### Searching crystals of space group Cmcm for a given minimum direct gap

Here's a search through 10 crystals of space group Cmcm for a minimum direct gap of 7.07 eV (tolerance 0.20 eV). Each minimum direct gap is a GLLB-SC calculation in GPAW 26.7.0, done one candidate at a time. For the geometries, I used structures that had already been relaxed with r2SCAN, a different method. The table lists the mean atomic mass of each candidate, which was known beforehand:

| candidate | mean atomic mass (u) |
|---|---|
| CsCu2Cl3 | 61.06 |
| InCl | 75.13 |
| NaBr | 51.45 |
| TaVO5 | 44.56 |
| BaWO4 | 64.19 |
| TlI | 165.64 |
| InI | 120.86 |
| NaBF4 | 18.30 |
| LiI | 66.92 |
| Na2SeO4 | 26.99 |

For crystals of space group Cmcm, earlier results suggest that those with a higher mean atomic mass mostly have a smaller minimum direct gap. That helps narrow down which candidate to try. First up: TaVO5, with a minimum direct gap of 2.38 eV. Too low. Moving to a lower mean atomic mass, the next candidate is NaBF4 (18.30 u), which gives 14.83 eV. A straight line through the last two results puts the target at a mean atomic mass of about 34.67 u. Of the candidates left, Na2SeO4 is closest (26.99 u), and it gives 7.01 eV. This one meets the target of 7.07 eV, so the search ends here after three runs.